Using tblite with GFN1-xTB, we search for the pressure at which the mean nearest-neighbour distance of BP (zinc blende) equals 1.978 Å, allowing 0.002 Å. Runs can be performed at 0, 2, 4, 6 and 8 GPa, but not at any intermediate setting.

Our first run is at 8 GPa and gives 1.952 Å. The value we have is too low, and pressure usually brings the atoms closer together. This places the next run at 6 GPa, which returns 1.958 Å. By a linear estimate the target lies near −0.7 GPa. The nearest setting we can use is 0 GPa, which gives 1.981 Å. The target lies between the results at 0 GPa and 6 GPa, so we try 4 GPa in between, which gives 1.966 Å. With the target between the values at 0 GPa and 4 GPa, we run at 2 GPa and get 1.973 Å. The search ends without a match. Results for 0 GPa and 2 GPa, two adjacent settings, enclose 1.978 Å but both miss the tolerance. We report 0 GPa, at 1.981 Å, as the closest, and estimate from a straight line that the target would be reached at about 0.8 GPa.